The band gap of Al2Ga2SbAs3 (Fmm2) depends on the shear strain between [001] and [010], and PBEsol runs in VASP are used to find where it reaches 0.43 eV, within 0.01 eV. Calculations can be performed at 0, +1.8, +3.6 and +5.4 % only.

A first calculation at 0 % gives 0.55 eV.

With the first run at an end of the range and its value too high, only one direction is left to explore. The workflow continues with +3.6 %: 0.43 eV.

This value is close enough to the target, and the search stops here.